The question is which pressure gives SnP3 (R-3m) a mean nearest-neighbour distance of 2.323 Å, to within 0.001 Å, and it is answered by r2SCAN calculations in the unnamed code. Calculations are available only at 0, 2, 4 and 8 GPa, so the answer has to be chosen from among these settings.

The first run, at 0 GPa, gives 2.337 Å. As the value we have is too high, we use the fact that pressure usually brings the atoms closer together to decide where to go next. This points to 4 GPa, for which the calculation gives 2.323 Å. This meets the target of 2.323 Å within the tolerance, which ends the search.